# Finding the biaxial strain in the (100) plane that gives TaW (Cmmm) a chosen Fermi velocity

Our question is at what biaxial strain in the (100) plane the Fermi velocity of TaW (Cmmm) reaches 6.9 ×10⁵ m/s, allowing a tolerance of 0.1 ×10⁵ m/s. To answer it, we run calculations with PBE in ABINIT. Only -3.6, -2.4, -1.2 and 0 % are available as settings for the runs, and any answer must be chosen from among them.

We begin with a first run at 0 %, which gives 6.3 ×10⁵ m/s. Since the first run sat at the edge of the available settings and its value was too low, all remaining candidates lie on one side. Of these, -2.4 % comes next, and it gives 6.7 ×10⁵ m/s. Using a straight line through the last two points, we estimate that the target lies at about -3.6 %. The run at -3.6 %, the nearest available setting, yields 6.9 ×10⁵ m/s. That result is close enough to the target, 6.9 ×10⁵ m/s, and the search ends after three runs.